FeCo (Cmmm): adjusting pressure to reach a wanted mean nearest-neighbour distance

The question is at which pressure the mean nearest-neighbour distance of FeCo (Cmmm) reaches 2.4262 Å, to within 0.0020 Å. We answer it by calculation with EAM in LAMMPS. The calculations are limited to a fixed set of settings, namely 0, 2, 4, 6 and 8 GPa, and no values in between are available.

The first calculation is done at 0 GPa. It gives 2.4514 Å. The value so far is too high. Since pressure usually brings the atoms closer together, the next setting should lie on the side this indicates, and so we take 4 GPa, which gives 2.4348 Å.

A straight line through the last two runs reaches the target at about 6.1 GPa. The nearest available setting is 6 GPa, and it gives 2.4270 Å. This result is within the tolerance, so the search is finished.